The aim was to find which of 12 crystals of two elements had a quasiparticle mass enhancement of 1.092, within 0.010. The quasiparticle mass enhancement was calculated for one candidate at a time with PBEsol+DMFT in w2dynamics 1.1.5 on the bands of Quantum ESPRESSO 7.5. The geometries came from an earlier relaxation with r2SCAN. DMFT describes the paramagnet at 600 K. The table below records the maximum instantaneous d-shell moment of each candidate, taken from earlier calculations.

```json
[
  {"candidate": "VGe2", "structure": "P6_222", "max. instantaneous moment of a d shell (μB)": 1.909},
  {"candidate": "Al2Ru", "structure": "antifluorite", "max. instantaneous moment of a d shell (μB)": 1.341},
  {"candidate": "Pd3Sn", "structure": "I4/mmm", "max. instantaneous moment of a d shell (μB)": 0.676},
  {"candidate": "Ta4Nb", "structure": "I4/m", "max. instantaneous moment of a d shell (μB)": 1.728},
  {"candidate": "VRu", "structure": "CsCl type", "max. instantaneous moment of a d shell (μB)": 1.890},
  {"candidate": "VIr", "structure": "Cmmm", "max. instantaneous moment of a d shell (μB)": 1.839},
  {"candidate": "TiPt", "structure": "R-3m", "max. instantaneous moment of a d shell (μB)": 1.618},
  {"candidate": "MnGa4", "structure": "Im-3m", "max. instantaneous moment of a d shell (μB)": 2.005},
  {"candidate": "NbC", "structure": "WC type", "max. instantaneous moment of a d shell (μB)": 1.658},
  {"candidate": "TiIr3", "structure": "Cu3Au type", "max. instantaneous moment of a d shell (μB)": 1.565},
  {"candidate": "CuS", "structure": "zinc blende", "max. instantaneous moment of a d shell (μB)": 0.557},
  {"candidate": "TaRh", "structure": "P4/mmm", "max. instantaneous moment of a d shell (μB)": 1.254}
]
```

The search drew on earlier results for crystals of two elements, in which a larger maximum instantaneous d-shell moment mostly coincided with a larger quasiparticle mass enhancement.

The first candidate was CuS, with a calculated quasiparticle mass enhancement of 1.040.

Below target, so the search moved to a larger maximum instantaneous d-shell moment: Pd3Sn (0.676 μB) gave 1.030.

The rule of thumb failed for Pd3Sn, whose result lay further from the target. The maximum instantaneous d-shell moment was therefore not the whole story, and the search proceeded. Since the value fell short of the target, Al2Ru was chosen for its larger maximum instantaneous d-shell moment of 1.341 μB. Its result was 1.086.

The match was found here, after three runs.